Finding the strain along [1-100] under uniaxial stress that gives TiW3C2N2 (P3m1) the volume per atom we want

The question was at which strain along [1-100] under uniaxial stress the volume per atom of TiW3C2N2 (P3m1) reaches 10.181 Å³, within 0.009 Å³. I answered it with PBEsol calculations in VASP. Keep in mind that the calculations can only be done at -0.8, 0, +0.8 and +1.6 %.

Starting at +0.8 %, the calculation gave 10.152 Å³.

With the current value too low, and given that stretching a crystal usually gives it more volume, the sensible next step was +1.6 %. It produced 10.197 Å³. Neither of the adjacent settings +0.8 % and +1.6 % gets within the tolerance, although 10.181 Å³ lies between what they give. The best of them is +1.6 %, with 10.197 Å³. By linear interpolation the target would be reached at about +1.32 %, which is not one of the available settings.